### Search over the shear strain between [001] and [110] for a desired mean nearest-neighbour distance of ZnO (zinc blende)

The question here is at which shear strain between [001] and [110] the mean nearest-neighbour distance of ZnO (zinc blende) reaches 1.966 Å, within 0.001 Å. We answer it with Tersoff calculations in LAMMPS 22 Jul 2025. The calculations are restricted to the following settings: 0, +1.8, +3.6 and +5.4 %.

We begin at +5.4 %, which yields 1.959 Å. The starting setting was at one end of the range, and the value it produced is too low. This leaves only settings on one side to try. We therefore continue with +3.6 %, which yields 1.962 Å. From a straight line through the latest two values, the target falls at roughly +1.2 %. Running the nearest setting, +1.8 %, gives 1.967 Å. Since this matches the target of 1.966 Å within the tolerance, no further runs are needed.

All runs discussed so far are summarized in the following table, listed in the sequence in which they were carried out.

| strain (%) | mean nearest-neighbour distance (Å) |
|---|---|
| 5.4 | 1.959 |
| 3.6 | 1.962 |
| 1.8 | 1.967 |